The task is to find the biaxial strain in the plane normal to [001] at which the band gap of BaH2 (P-3m1) reaches 1.50 eV, within 0.03 eV. Each run is an r2SCAN+rVV10 calculation in the unnamed code. The workflow accepts -2.23, -1.78, -1.49, 0, +0.5, +0.61, +2.96 and +4.56 % as settings and no others.

A first calculation at 0 % gives 1.15 eV.

With one result too low and no direction known, the next run goes to -1.78 %. It gives 0.98 eV.

A straight line through the last two runs reaches the target at about +3.66 %. The nearest available setting is +2.96 %, which gives 1.39 eV.

The linear estimate from the last two runs is about +4.23 %. The run at +4.56 %, the closest available setting, gives 1.49 eV.

The result matches the target 1.50 eV within the tolerance, so no further runs are needed.